Which of 11 crystals of space group I422 has a band gap of 3.33 eV, within 0.10 eV? Candidates are calculated one after another with r2SCAN, run in VASP 6.6.1. Known formation energy of the candidates, from previous calculations:

| candidate | formation energy (eV/atom) |
|---|---|
| KNaAl2Te4 | -0.886 |
| CsLiSn4Cl10 | -1.347 |
| SrCaCo8Sn4 | -0.075 |
| Cr4BC | 0.013 |
| Al4CuPt | -0.461 |
| GaIn3Te4 | -0.318 |
| KLiSn4Br10 | -1.164 |
| KLiSn4I10 | -0.868 |
| Al4CuIr | -0.451 |
| ZnAl4Ni | -0.213 |
| KLiSn4Cl10 | -1.338 |

Among crystals of space group I422, a higher formation energy has mostly gone with a smaller band gap in earlier results. The choice is guided by this.

First candidate: ZnAl4Ni. Result: 0.00 eV. Too low. Next comes CsLiSn4Cl10, whose formation energy is lower (-1.347 eV/atom). Result: 3.29 eV. This crystal meets the target. The search was completed in two runs.